To find which of 13 silver-doped crystals reaches a change in volume per atom of 3.9 % within 0.1 %, the candidates are calculated in turn with PBE in the unnamed plane-wave code. Previous calculations have determined the distance to the site's neighbours of each candidate. These values are collected in the table below.

\begin{tabular}{lrrr}
\hline
candidate & crystal structure & defect & mean distance to neighbours (Å) \\
\hline
PtRu5 & P-6m2 & Ag-doped, +1.5\% biaxial strain in the (0001) plane, cell of 24 atoms & 2.7541 \\
CdSnPb4Te6 & P-3m1 & Ag-doped, cell of 36 atoms & 3.1063 \\
GeFe2O4 & spinel & Ag-doped, cell of 28 atoms & 2.1901 \\
ZrTi3Si4 & Pm & Ag-doped, cell of 32 atoms & 2.7186 \\
Al2CoNi & Heusler & Ag-doped, cell of 32 atoms & 2.6081 \\
In2Au & antifluorite & Ag-doped, cell of 24 atoms & 2.9031 \\
MgZnSe2 & R3m & Ag-doped, cell of 28 atoms & 2.6489 \\
GaCd2CuS4 & I-42m & Ag-doped, cell of 40 atoms & 2.5623 \\
Cd8Au5 & I-43m & Ag-doped, cell of 26 atoms & 3.0867 \\
TiVSiGe & Pmm2 & Ag-doped, cell of 32 atoms & 2.8304 \\
FeNi4 & I4/m & Ag-doped, cell of 30 atoms & 2.5923 \\
ZnPb & CsCl type & Ag-doped, cell of 32 atoms & 3.1816 \\
ZrWMo2Si4 & Pmm2 & Ag-doped, cell of 32 atoms & 2.6038 \\
\hline
\end{tabular}

Earlier results for silver-doped crystals show that those with a larger distance to the site's neighbours mostly have a smaller change in volume per atom. The next candidate is chosen with this in mind.

Starting with Ag-doped PtRu5, the calculated change in volume per atom is 0.6 %.

To bring the value up, the next candidate should have a smaller distance to the site's neighbours. The choice is Ag-doped GeFe2O4, at 2.1901 Å, which gives 3.9 %.

With this result inside the tolerance, the crystal is identified, and the workflow stops after two runs.